To find a crystal among 10 crystals of three elements whose minimum direct gap equals 0.76 eV within 0.10 eV, we calculated the minimum direct gap candidate by candidate using LDA in SIESTA 5.4.2. The crystal structures used in these calculations had been relaxed beforehand with PBEsol.

The mean atomic mass of each candidate is already known and is listed in the following table.

| candidate | mean atomic mass (u) |
|---|---|
| LiAgTe (Pnma) | 80.80 |
| Li2ZrF6 (P-31m) | 24.34 |
| Ga2AsP (R3m) | 61.34 |
| FeAsS (P2_1/c) | 54.28 |
| K2SnBr6 (Fm-3m) | 75.15 |
| HfTiO4 (Pmn2_1) | 48.39 |
| ScAlO3 (R-3c) | 23.99 |
| Zr4HfO10 (I4/m) | 46.89 |
| Hf2TiO6 (P-3m1) | 55.65 |
| Sc3In5N8 (P222) | 51.31 |

Earlier results for crystals of three elements link a higher mean atomic mass to a smaller minimum direct gap in most cases, and this tendency served as a guide in choosing among them.

1. For the first candidate, HfTiO4, we obtain a minimum direct gap of 3.43 eV.
2. As the value lies above the target, the search continued with K2SnBr6, which has a higher mean atomic mass of 75.15 u and gives 0.81 eV.

Its value matches the target of 0.76 eV within the tolerance, so this is the crystal that was sought.